# Tuning the effective hole mass of MgNb2O6 (Pbcn) through the shear strain between [100] and [010]

Which shear strain between [100] and [010] gives MgNb2O6 (Pbcn) an effective hole mass of 2.056 mₑ? A result within 0.004 mₑ counts as a hit. Runs are made with PBEsol in VASP. Settings in between cannot be run. The allowed settings are 0, +0.75, +1.5 and +2.25 %.

The first run is at 0 %. It gives 2.146 mₑ.
The first run sits at one end of the available settings. Its value is too high. Settings on one side remain to be tried. Next comes +1.5 %, with a result of 2.086 mₑ.
By a straight line through the last two points, the target lies at about +2.25 %. We run at +2.25 %, the nearest setting. This gives 2.059 mₑ.
This value is close enough to the target. No further runs are needed.

All runs just described are gathered in the table below. Read it from top to bottom to follow the order of the work.

\begin{tabular}{lr}
\hline
strain (\%) & hole mass (mₑ) \\
\hline
0 & 2.146 \\
1.5 & 2.086 \\
2.25 & 2.059 \\
\hline
\end{tabular}